We look for a crystal among 10 crystals of three elements whose estimated Vickers hardness is 29 GPa, to within 1 GPa. Each candidate is calculated in turn with PET-OMat-S, using UPET.

The table below gives the bulk modulus of the candidates, as obtained in earlier calculations.

| candidate | structure | bulk modulus (GPa) |
|---|---|---|
| SiGe4Sn | Imm2 | 54.04 |
| Si3GeSn2 | P3m1 | 53.78 |
| Si3Ge3Sn2 | Cm | 56.68 |
| AlInAs2 | P3m1 | 55.20 |
| SiSnC2 | P3m1 | 156.77 |
| Ga5As2P3 | R3m | 68.27 |
| In3SbP2 | P3m1 | 45.96 |
| AlGa4Sb5 | Imm2 | 46.51 |
| B2PN | P-4m2 | 225.15 |
| Al8As5P3 | Amm2 | 72.22 |

In earlier results for crystals of three elements, crystals with a higher bulk modulus were mostly found to have a higher estimated Vickers hardness. This is taken into account when selecting the next candidate.

The search begins with AlGa4Sb5. Its calculated estimated Vickers hardness is 4 GPa.

Since the value is too low, the next candidate is B2PN, with a higher bulk modulus of 225.15 GPa. Its result is 29 GPa.

This is the crystal that was looked for, so the search ends here.